### The minimum direct gap of WMoTeSe3 (P3m1) as a function of strain along [1-100] under uniaxial stress: locating the target

This part of the work searches over strain along [1-100] under uniaxial stress for WMoTeSe3 (P3m1) until its minimum direct gap matches 1.283 eV to within 0.010 eV, using GLLB-SC calculations in GPAW 26.7.0. Before these calculations, we relaxed all structures with PBE+D3(BJ). The available settings are -2.25, -1.5, -0.75 and 0 %, and nothing in between can be run.

Starting from 0 %, we get 1.213 eV. A value that is too low from the very end of the range narrows things down to one side. Our next run therefore used -0.75 %, and it returned 1.256 eV.

A linear estimate from the last two runs points to about -1.22 %. The nearest available setting is -1.5 %, and it gives 1.304 eV. No setting meets the tolerance. The neighbours -1.5 % and -0.75 % bracket the target of 1.283 eV, with -1.5 % nearer at 1.304 eV. Drawing a straight line between their results, we would expect 1.283 eV at about -1.17 %.